On the strain along [001] under uniaxial stress required for a prescribed Fermi velocity of Ca (I4/mmm)

For Ca (I4/mmm), the strain along [001] under uniaxial stress is sought that yields a Fermi velocity of 4.446 ×10⁵ m/s, with a tolerance of 0.005 ×10⁵ m/s. Answers are obtained from LAK calculations carried out with VASP. The available runs are restricted to settings of -2, -1, 0 and +2 %.

The first run, at 0 %, gives 4.546 ×10⁵ m/s. The first value is above the target, and a single point cannot show the trend. A run at -1 % therefore follows, giving 4.502 ×10⁵ m/s. A linear estimate from the last two runs gives about -2.3 %. The nearest setting that can be used is -2 %, yielding 4.446 ×10⁵ m/s. The value thus meets the target of 4.446 ×10⁵ m/s within the stated tolerance, and the search ends here after three runs.